We want a mean nearest-neighbour distance of 2.5020 Å for FeNi (P4/mmm), within 0.0030 Å. The setting to change is the biaxial strain in the (001) plane. All runs are PBE calculations in CP2K 2026.2. We can only run the calculation at -2, -1, 0 and +1 %. No other settings are available.

The first run, at 0 %, gives 2.5264 Å.

So far the result is too high. Because stretching a crystal usually moves its atoms apart, the next setting is -1 %. It gives 2.5010 Å.

This meets the target. The search is over after two runs.